### Finding the strain along [001] under uniaxial stress at which HfSiO4 (I4_1/amd) has the desired transverse strain

This search concerns HfSiO4 (I4_1/amd): which strain along [001] under uniaxial stress brings its transverse strain to 0.133 %, within 0.030 %? Each run is a calculation with PBEsol in VASP 6.6.1. The available settings are limited to -1, -0.5, +0.5 and +1 %, and no runs can be made at other values.

At +0.5 %, the first calculation yields -0.148 %.

The value obtained is too low. Physically, a crystal that is stretched in one direction usually shrinks across it. The search accordingly proceeds to -0.5 %, with a result of 0.149 %.

Since this is within the tolerance, the search is closed, having taken two runs in total.